We seek the pressure at which Na3TaNb2O9 (P-3m1) has a band gap of 3.721 eV, within 0.008 eV. The calculations use HSE06@PBE in GPAW. A separate relaxation with PBE gave the crystal structures. We can run the calculation at 0, 5, 10 and 15 GPa, and at no other setting.

At 0 GPa, the first run yields 3.662 eV. An extreme setting was tried first. The value there is too low. Only one direction is left open. Setting 10 GPa is run next. It yields 3.772 eV.

A straight line through the last two runs reaches the target at about 5.4 GPa. The nearest available setting is 5 GPa. It gives 3.716 eV. The target of 3.721 eV is met within the tolerance. The search stops here.